Which of 10 crystals that contain oxygen has a minimum direct gap of 3.775 eV, within 0.100 eV? The minimum direct gap is calculated with RPBE in ABINIT, one candidate at a time. All structures come from an earlier relaxation with r2SCAN. The following table gives the mean atomic mass, known in advance, for all candidates:

| candidate | mean atomic mass (u) |
|---|---|
| Ti2SnPbO6 (P4/mmm) | 52 |
| BaTiO3 (I4/m) | 47 |
| TiSi2O6 (C2) | 22 |
| Si2SnO6 (C2) | 30 |
| SrCaZrHfO6 (F-43m) | 49 |
| ZrTeH2O6 (R-3) | 32 |
| MgZn2CdO4 (P3m1) | 41 |
| KTaO3 (cubic perovskite) | 54 |
| SrTi2SnO6 (P4/mmm) | 40 |
| Si2GeO6 (C2) | 25 |

Earlier work on crystals that contain oxygen links mean atomic mass to minimum direct gap. A higher mean atomic mass mostly comes with a smaller minimum direct gap. The choice of candidates follows this. First comes MgZn2CdO4. The calculated minimum direct gap is 0.254 eV. The value falls short. A lower mean atomic mass should help, so Si2GeO6 (25 u) is next. It gives 5.247 eV. A linear estimate from the last two results points to a mean atomic mass of about 30 u. The closest candidate left is Si2SnO6, with 30 u. Its result is 3.835 eV. The result matches the target within the tolerance. The search ends with this crystal after three runs.